**Tuning the phonon-limited electron mobility at 300 K across the stress of AlP (zinc blende) by strain along [110] under uniaxial stress**

This memo reports a search for the strain along [110] under uniaxial stress at which AlP (zinc blende) has a phonon-limited electron mobility at 300 K across the stress of 471.80 cm²/(V s), to within 4.00 cm²/(V s). All runs use PBEsol in Quantum ESPRESSO. The mobility also draws on other calculations: HSE06 bands from VASP, and GGA electron–phonon couplings from Quantum ESPRESSO. Runs are available only at -0.5, 0, +0.5 and +1 %.

The first run, at 0 %, gives 525.12 cm²/(V s). Too high. With only one point the direction is unclear, so +1 % was tried next, giving 459.57 cm²/(V s).

The runs at 0 % and +1 % fall on either side of the target. At +0.5 %, in between, the value is 470.13 cm²/(V s). Since this is within tolerance, the search ends after three runs. An exact value of 471.80 cm²/(V s) would correspond to roughly +0.485 %, interpolated between runs.